# Finding a crystal with a given band gap among crystals that contain rubidium

For 14 crystals that contain rubidium, the aim was to find one with a band gap of 8.60 eV, within 0.20 eV. The band gap was obtained one candidate at a time, with r2SCAN in the unnamed plane-wave code. The candidates are listed below together with their mean atomic mass, known from before.

| candidate | structure | mean atomic mass (u) |
|---|---|---|
| RbPF6 | R-3 | 28.8 |
| Rb2P3 | Fmmm | 52.8 |
| RbNaCuBr4 | I-4m2 | 70.2 |
| RbIn2Au4 | I4/mcm | 157.6 |
| Rb2MnS2 | Ibam | 58.0 |
| CsRbPtCl6 | F-43m | 69.6 |
| RbPH2O4 | Fdd2 | 22.8 |
| Rb4Ni3Pd3S8 | C2 | 60.8 |
| CsRbH2 | P4/mmm | 55.1 |
| RbCuAgBr4 | I-4m2 | 82.4 |
| RbBi2 | cubic Laves | 167.8 |
| Cs2RbSn3I9 | P-3m1 | 123.3 |
| RbNiCl3 | P6_3/mmc | 50.1 |
| RbSeCF3 | P2_1/c | 38.9 |

Among crystals that contain rubidium, earlier results indicate that the band gap is mostly smaller where the mean atomic mass is higher. This served as a guide in the search.

The search was started with Rb2MnS2, which gave 2.07 eV.

Too low a result was obtained, and the next candidate, RbPF6, was picked for its lower mean atomic mass of 28.8 u. Its result is 8.57 eV.

This agrees with the target of 8.60 eV within the tolerance, and the search was concluded with this crystal. In total, two runs were made.